At which biaxial strain in the (001) plane does the mean nearest-neighbour distance of Zn3Bi2S2Cl8 (C2/m) come to 2.537 Å, within 0.001 Å? Calculations with MACE-MPA-0+D3(BJ) in MACE answer the question. The data set contains runs at -1.5, -1, -0.5 and 0 % only.

At -0.5 %, the first calculation yields 2.541 Å. The current value is too high, and stretching a crystal usually moves its atoms apart. The search therefore continues with -1 %, where it finds 2.537 Å. This value falls within the tolerance of the target, so the search ends here after two runs.